At which strain along [0001] under uniaxial stress does the volume per atom of ScAlO3 (R32) come to 10.20 Å³, within 0.01 Å³? We run PET-OMat-S calculations in UPET 0.3.1 to find out. At present the workflow accepts just the settings -2.4, -1.2, 0, +1.2 and +2.4 %.

Our first run uses 0 % and returns 10.33 Å³. The last run leaves the value too high. It is known that stretching a crystal usually gives it more volume. Accordingly, the next run takes -1.2 %, giving 10.28 Å³. A straight line through the last two runs reaches the target at about -3.1 %. The nearest available setting is -2.4 %, and it gives 10.20 Å³. That meets the tolerance, and the search for 10.20 Å³ ends here.

We list the runs from this report in the table below, keeping the order in which they were made.

```
strain (%)  volume per atom (Å³)
0                          10.33
-1.2                       10.28
-2.4                       10.20
```